Aim: to find the biaxial strain in the (001) plane at which the mean nearest-neighbour distance of Ca3In (Fm-3m) reaches 3.4765 Å, within 0.0020 Å. Method: r2SCAN calculations in VASP. Only the settings -2, -1, 0, +1 and +2 % are available for the calculations.

At +1 % the first result is 3.4953 Å. At this stage the result is too high, and stretching a crystal usually moves its atoms apart. Setting 0 % is therefore run next. It gives 3.4856 Å. Drawing a straight line through the two latest results puts the target near -0.9 %, so the next run is at -1 %. It gives 3.4775 Å. That lies within the tolerance, and no further runs are needed.